For In6AsP5 (C222), which biaxial strain in the (001) plane gives a density of 4.73 g/cm³? Within 0.01 g/cm³ is close enough. Calculations with GFN1-xTB in tblite will tell. Bear in mind that the runs are limited to -2.4, -1.2, 0, +1.2 and +2.4 %.

At -2.4 %, the starting point, the value is 4.83 g/cm³.

The current value is too high. It is known that stretching a crystal usually lowers its density. This points towards -1.2 %, which gives 4.78 g/cm³.

A linear estimate from the last two points puts the target near 0.0 %. We run at 0 %, the closest setting on offer, and get 4.74 g/cm³.

That lies within the tolerance. The search is complete after three runs.